The task was to identify which of 12 crystals of space group P4/mmm that contain nitrogen has an elastic constant C33 of 358 GPa within 20 GPa. The elastic constant C33 was computed successively for individual candidates with PET-OMat-S in UPET.

Earlier calculations provide the formation energy for all candidates, as summarised below.

\begin{tabular}{lr}
\hline
candidate & formation energy (eV/atom) \\
\hline
ZrVN2 & -1.32 \\
ZrHfN2 & -1.81 \\
BaNa2NCl & -0.78 \\
ScAl2GaN4 & -1.03 \\
Mn6PtOsN2 & -0.28 \\
YInN2 & -0.74 \\
Mg6Zn2AlN & 0.18 \\
YGaN2 & -0.70 \\
W2SiN & 0.79 \\
Mn6Ga2CN & -0.26 \\
ZrTi3Nb2N6 & -1.47 \\
YAlN2 & -1.08 \\
\hline
\end{tabular}

Earlier results for crystals of space group P4/mmm that contain nitrogen show that those with a higher formation energy mostly have a lower elastic constant C33. This trend was used to guide the choice among the candidates.

The search started with BaNa2NCl, whose elastic constant C33 comes out as 66 GPa. The value lies below the target. The next candidate, ZrHfN2, has a lower formation energy of -1.81 eV/atom and gives 504 GPa. Fitting a straight line to the last two points, the target corresponds to a formation energy near -1.47 eV/atom. ZrTi3Nb2N6, at -1.47 eV/atom, is the nearest candidate left and yields 510 GPa. The outcome for ZrTi3Nb2N6 does not follow the rule of thumb, suggesting that the formation energy accounts for only part of the variation. To lower the result, we selected a crystal with a higher formation energy: ScAl2GaN4, at -1.03 eV/atom. Its calculation yields 369 GPa. With 369 GPa, ScAl2GaN4 meets the target of 358 GPa after four runs.